At which strain along [001] under uniaxial stress does YScInN3 (Imm2) have a uniaxial stress of -4.77 GPa? A deviation of up to 0.40 GPa is accepted. The search uses PBEsol calculations run in VASP 6.6.1. No runs can be made at settings other than -1.5, -0.75, +0.75 and +1.5 %.

The first run is made at +0.75 %. It gives 2.06 GPa.

Status: the value is too high. Known relation: more stretching needs more tensile stress. Next setting: -0.75 %. Result: -2.21 GPa.

The last two results define a straight line. It meets the target near -1.65 %. The next run is at -1.5 %, the nearest available setting, and gives -4.52 GPa.

This matches the target of -4.77 GPa closely enough. The search ends.

The table below lists all runs described above, in the order in which they were made.

```
strain (%)  uniaxial stress (GPa)
0.75                         2.06
-0.75                       -2.21
-1.5                        -4.52
```